Choice of biaxial strain in the (0001) plane for a target volume per atom of SiGe (wurtzite)

We search for the biaxial strain in the (0001) plane that brings the volume per atom of SiGe (wurtzite) to 22.84 Å³, within 0.07 Å³, using r2SCAN calculations in GPAW 26.7.0. Only the settings 0, +1.2, +2.4 and +3.6 % are accessible to the calculations.

We start at 0 % and obtain 21.45 Å³. The result so far is too low. The search continues on the side indicated by the fact that stretching a crystal usually gives it more volume, with +2.4 % giving 22.36 Å³. The last two runs, joined by a straight line, point to about +3.7 %. The nearest setting, +3.6 %, gives 22.83 Å³. The result meets the target of 22.84 Å³ within tolerance, so the search stops here, after three runs.